At which biaxial strain in the (001) plane does FeP2 (Pnnm) have a volume per atom of 13.17 Å³, to within 0.04 Å³? Calculations with PBEsol in VASP 6.6.1 are used to answer this. At present, the calculations can be carried out at 0, +1.5, +3 and +4.5 % only.

A first run at 0 % comes out at 12.30 Å³. The value so far is too low. Because stretching a crystal usually gives it more volume, the next run uses +1.5 %, which gives 12.59 Å³. Next, +4.5 % is chosen as the setting nearest to +4.5 %, where a straight line through the last two runs meets the target. It gives 13.19 Å³. This lies within the tolerance, so the search ends here.